Using HSE06@PBE in GPAW, we look for the biaxial strain in the (0001) plane at which Ge3N4 (P31c) reaches a band gap of 3.928 eV, allowing a deviation of 0.020 eV. The geometries entering these calculations come from an earlier relaxation with LDA. We cannot choose the setting freely, because runs are possible only at -0.5, 0, +0.5 and +1 %.

The first run, at 0 %, gives 3.983 eV. Too high, then. To learn which way to go, a second run is made at -0.5 %, and it gives 4.098 eV. Since the last step took us the wrong way, we go to the other side, to +1 %, and obtain 3.733 eV. The target thus lies between the results at 0 % and +1 %, so the next run is at +0.5 %, between the two. It gives 3.860 eV. The search therefore ends without a setting that reaches the target within the tolerance. The results for 0 % and +0.5 %, which sit next to each other in the range, bracket the target of 3.928 eV, but both lie outside the tolerance. The best we can report is 0 %, with 3.983 eV, and a linear interpolation places the target at roughly +0.22 %.